### Search over biaxial strain in the (001) plane for a target minimum direct gap of BaSn2PbO6 (Amm2)

Calculations with rev-vdW-DF2, performed in VASP, were used to establish at which biaxial strain in the (001) plane the minimum direct gap of BaSn2PbO6 (Amm2) came to 1.32 eV within a tolerance of 0.03 eV. No settings other than -1.6, -0.8, 0, +0.8 and +1.6 % could be used for the runs.

At +1.6 %, the initial calculation yielded 1.23 eV.

Since the first run already lay at an end of the range and fell below the target, the remaining choices lay on a single side. The search moved to +0.8 %, where the result was 1.39 eV.

The search ended without a setting inside the tolerance. Results at the adjacent settings +0.8 % and +1.6 % bracketed the target of 1.32 eV, with +0.8 % the closer at 1.39 eV. Interpolating linearly, the target would have been reached at roughly +1.15 %.